At which biaxial strain in the (001) plane does the mean nearest-neighbour distance of GdAl8Fe4 (I4/mmm) reach 2.5771 Å, within 0.0020 Å? MACE-MPA-0 calculations in MACE answer this. The entries for this crystal cover -2.4, -1.6, -0.8 and 0 % and no other settings.

First run: 0 %, giving 2.5905 Å.

The value so far is too high. Since stretching a crystal usually moves its atoms apart, the next run uses −0.8 %, which gives 2.5758 Å.

The result meets the target of 2.5771 Å within the tolerance. The search is complete.

By interpolation between runs, 2.5771 Å corresponds to roughly −0.729 %.